# Finding the strain along [0001] under uniaxial stress that gives K2PdC2 (P-3m1) the wanted volume per atom

We look for the strain along [0001] under uniaxial stress that brings the volume per atom of K2PdC2 (P-3m1) to 24.27 Å³, to within 0.03 Å³, calculating with PBE in Quantum ESPRESSO. Only the settings -1.2, 0, +1.2 and +2.4 % were available for the calculations.

Starting with 0 %, we get 24.43 Å³.

The value so far is too high. Since stretching a crystal usually gives it more volume, the next setting should lie on the side that corrects this, so we try −1.2 %, which gives 24.25 Å³. With this result inside the tolerance, we can stop the search.